# ZnAl (R-3m): locating the biaxial strain in the (0001) plane that yields a chosen mean nearest-neighbour distance

The aim is to find the biaxial strain in the (0001) plane that brings the mean nearest-neighbour distance of ZnAl (R-3m) to 2.702 Å, within a tolerance of 0.002 Å. The calculations are carried out with PET-OMAD-S in UPET. Calculations could be carried out only at the following settings: 0, +1, +2 and +3 %.

The series began at 0 %, with a result of 2.731 Å. Because the first run was made at the extreme setting and its result was too high, the search can proceed in one direction only. The run at +1 % followed and gave 2.719 Å. According to a linear estimate based on the last two runs, the target lies at about +2.4 %. The nearest possible setting is +2 %, and it gave 2.703 Å. The target is thus met within the tolerance, and the search concludes.